## Finding the biaxial strain in the (0001) plane at which Ga6In2Se5S3 (P3m1) reaches a target minimum direct gap

At which biaxial strain in the (0001) plane the minimum direct gap of Ga6In2Se5S3 (P3m1) comes to 1.67 eV, within 0.03 eV, is settled here by calculations with GLLB-SC in GPAW 26.7.0. Structural relaxation had already been done with r2SCAN+D3(BJ), and the calculations use those structures. Within this work, runs are possible at -2.25, -1.5, -0.75 and 0 % and at no other settings.

First, 0 % is tried, giving 1.49 eV.

Because the opening run already used the outermost setting and came out too low, the search could move in one direction only. The next run used −0.75 %, with the result 1.66 eV.

Since this result is close enough to the target of 1.67 eV, the search ends.